This search goes through 10 crystals of four elements to find an elastic constant C12 of 170.32 GPa, within 5.00 GPa. We calculate the elastic constant C12 with PBEsol in Quantum ESPRESSO 7.5 for one crystal at a time.

The following table collects the formation energy of the candidates, as earlier calculations give it.

| candidate | structure | formation energy (eV/atom) |
|---|---|---|
| Sc2AlInN4 | R-3m | -1.28 |
| Cd2HgTe2Se | I-4m2 | -0.33 |
| BaCuSF | P4/nmm | -2.09 |
| CaLi2GeO4 | I-42m | -2.34 |
| NaCNO | R3m | -0.97 |
| Na3CaYTe4 | P-43m | -0.94 |
| Mg2ZrTiO6 | P4/mmm | -2.57 |
| SrMg2AsP | P3m1 | -0.97 |
| ScAlInN3 | P3m1 | -1.01 |
| YScGaN3 | P3m1 | -1.30 |

To choose among the candidates, the search uses what earlier results show for crystals of four elements, namely that a higher formation energy mostly comes with a lower elastic constant C12. The first candidate, CaLi2GeO4, gives 50.97 GPa. The value falls short, so the search moves to a lower formation energy. Mg2ZrTiO6, at -2.57 eV/atom, returns 168.86 GPa. This crystal is therefore the one the search looks for.